For CaMgHfGe2 (Cmmm), the biaxial strain in the (001) plane was varied to bring the in-plane stress to 2.1 GPa, within 0.2 GPa. Each run was a MACE-MPA-0 calculation in MACE 0.3.16. The only settings at which runs could be carried out were -2, -1, +1 and +2 %.

The first setting tried was +1 %, and the result was 1.2 GPa.

At this point the value was too low. From physics, more stretching needs more tensile stress. Following this, +2 % was run next and gave 2.2 GPa. This result was close enough to the target of 2.1 GPa, and the search was stopped after two runs.